For SiGe3O8 (P2/m), the share of Ge replaced by Zr is sought that gives a volume per atom of 10.27 Å³ to within 0.20 Å³. Each setting is evaluated with PBEsol in VASP 6.6.1. Calculations are available only at 0, 33.3, 66.7 and 100 %, so the question can be answered only for these settings.

A first calculation is made at 0 % and gives 9.02 Å³. Because the opening run at the extreme end of the range already produced a value below the target, the search could move in one direction only. At 66.7 % the result was 10.72 Å³. As the target lies between the results for 0 % and 66.7 %, the next setting chosen is 33.3 %, with a result of 9.84 Å³. The target 10.27 Å³ falls between the results for 33.3 % and 66.7 %, which are adjacent settings. Both miss the tolerance. Closest: 33.3 %, at 9.84 Å³. A straight line between the two results crosses the target near 50 %.